Searching crystals that contain cadmium for a target c-axis Drude plasma energy

Task: among 13 crystals that contain cadmium, find one whose c-axis Drude plasma energy is 3.114 eV, within 0.200 eV. Candidates are computed one after another. We use PBEsol in the unnamed plane-wave code.

The volumes per atom below are taken from earlier calculations, one per candidate.

| candidate | volume per atom (Å³) |
|---|---|
| NaCdSi (P4/nmm) | 22.474 |
| HfCd3 (I4/mmm) | 20.357 |
| LuCdGe (P6_3mc) | 20.420 |
| CdCuSi (P6_3/mmc) | 16.418 |
| CdAu (NiAs type) | 21.557 |
| SrCdGe (P-6m2) | 26.956 |
| CdPt (P4/mmm) | 16.628 |
| CdAg2Au (P-3m1) | 17.387 |
| Zn2CdSb2 (P-3m1) | 23.328 |
| CdAg2 (R-3m) | 17.627 |
| CdCuP (P6_3/mmc) | 16.512 |
| LaCd2Ge2 (P-3m1) | 24.127 |
| CdPd (WC type) | 16.730 |

Earlier results for crystals that contain cadmium show a pattern. Those with a larger volume per atom mostly have a lower c-axis Drude plasma energy. This guides the choice. The search begins with CdPd. It gives 7.208 eV. This is too high. So a crystal with a larger volume per atom comes next. That is NaCdSi, with a volume per atom of 22.474 Å³. It gives 2.587 eV. A linear estimate asks for a volume per atom of about 21.819 Å³. Of the remaining crystals, CdAu is nearest, with 21.557 Å³. This gives 7.057 eV. The search ends without a match. The results so far and the search rule place the wanted crystal at a volume per atom between 21.557 Å³ and 22.474 Å³. None of the untried candidates lies in that range. The closest result is that of NaCdSi, at 2.587 eV.